### ZnTe (zinc blende): tuning the ionisation energy through the thickness of a film with (110) faces

The question is this. At which thickness of a film with (110) faces does the ionisation energy of ZnTe (zinc blende) reach 5.266 eV, within 0.009 eV? Calculations with PBE in GPAW 26.7.0 will answer it. The geometries were not relaxed with the same method. They had been relaxed with PBEsol in advance. Runs are possible at 4.3, 8.6, 13 and 17.3 Å, and at no other setting.

The first run, at 13 Å, gives 5.106 eV.

This is too low. One run does not show which way to go. A second run is therefore made at 4.3 Å. It gives 5.264 eV.

The target of 5.266 eV is thus met. The search required two runs.